This search goes through 14 crystals of space group Cm to find one with a volume per atom of 24.0 Å³ within 0.4 Å³. Candidates are calculated one by one using PBE+D3(BJ) in GPAW 26.7.0.

The following table gives the known mean atomic mass for each candidate.

| candidate | mean atomic mass (u) |
|---|---|
| Al8Se5S3 | 44.2 |
| Si2SeS3 | 38.6 |
| Al6Se5S | 49.1 |
| Ga6Se5S | 70.4 |
| BiSb3Te3SeS2 | 110.0 |
| NbWSe3S | 91.0 |
| Hf3TeSe5 | 117.5 |
| Ti2SeS3 | 45.1 |
| In3Sb3Te8Se | 120.6 |
| SiGeP2 | 40.7 |
| TaNbO4 | 56.3 |
| TaMoAs2Cl2 | 82.9 |
| Zr2TeSe2S | 83.3 |
| ZrSnSe3S | 79.8 |

Earlier results for crystals of space group Cm show that those with a higher mean atomic mass mostly have a larger volume per atom. We use this to guide the choice. We start with Al8Se5S3, which gives 23.5 Å³. Since the result is too low, the next candidate should have a higher mean atomic mass. We take Ti2SeS3 (45.1 u) and get 18.8 Å³. The result for Ti2SeS3 breaks the rule of thumb, a reminder that the mean atomic mass is not the only factor. The search continues. We are below the target. The next crystal, ZrSnSe3S, has a higher mean atomic mass (79.8 u) and gives 24.5 Å³. Since the result is too high, the next candidate should have a lower mean atomic mass. We take Ga6Se5S (70.4 u) and get 24.2 Å³. That matches the target within the tolerance, and the search ends with this crystal.